**Matching a target maximum zone-centre phonon frequency without LO shift within crystals that contain sodium**

Search among 13 crystals that contain sodium for a maximum zone-centre phonon frequency without LO shift of 776.1 cm⁻¹ within 30.0 cm⁻¹, calculating one candidate at a time with PET-OMat-S+D3(BJ) in UPET 0.3.1. The candidates, with mean atomic mass as already known:

```json
[
  {"candidate": "Na3HI2", "structure": "P4/mmm", "mean atomic mass (u)": 54.0},
  {"candidate": "NaInSe2", "structure": "R-3m", "mean atomic mass (u)": 73.9},
  {"candidate": "Na2La2BiCl5", "structure": "I4/mmm", "mean atomic mass (u)": 71.0},
  {"candidate": "Na2GaCoO4", "structure": "C2/m", "mean atomic mass (u)": 29.8},
  {"candidate": "NaLaMg4Sb4", "structure": "P2/m", "mean atomic mass (u)": 74.6},
  {"candidate": "CsNaPb2Cl6", "structure": "P4/mmm", "mean atomic mass (u)": 78.3},
  {"candidate": "Na2MgSe2", "structure": "Ibam", "mean atomic mass (u)": 45.6},
  {"candidate": "Na2SbNO6", "structure": "R32", "mean atomic mass (u)": 27.8},
  {"candidate": "NaLaMgMoO6", "structure": "F-43m", "mean atomic mass (u)": 37.8},
  {"candidate": "Na3LiGe4", "structure": "Pnma", "mean atomic mass (u)": 45.8},
  {"candidate": "CsNaMgSe2", "structure": "P-4m2", "mean atomic mass (u)": 67.6},
  {"candidate": "Na2CaSe2", "structure": "Ibam", "mean atomic mass (u)": 48.8},
  {"candidate": "K3Na2Cl5", "structure": "Immm", "mean atomic mass (u)": 34.1}
]
```

The choice is guided by earlier results for crystals that contain sodium: where the mean atomic mass is higher, the maximum zone-centre phonon frequency without LO shift is mostly lower.

1. Beginning with Na3HI2, the result is 894.7 cm⁻¹.
2. This is too high, so a crystal with a higher mean atomic mass is taken next: Na2La2BiCl5, whose mean atomic mass is 71.0 u. It gives 256.9 cm⁻¹.
3. That is too low, so the next candidate has a lower mean atomic mass: CsNaMgSe2, with 67.6 u. It gives 263.9 cm⁻¹.

The search ended without a match after three runs. From the results so far and the search rule, the wanted crystal should have a mean atomic mass between 54.0 u and 67.6 u, but no untried candidate falls in that range. The closest result was that of Na3HI2, at 894.7 cm⁻¹.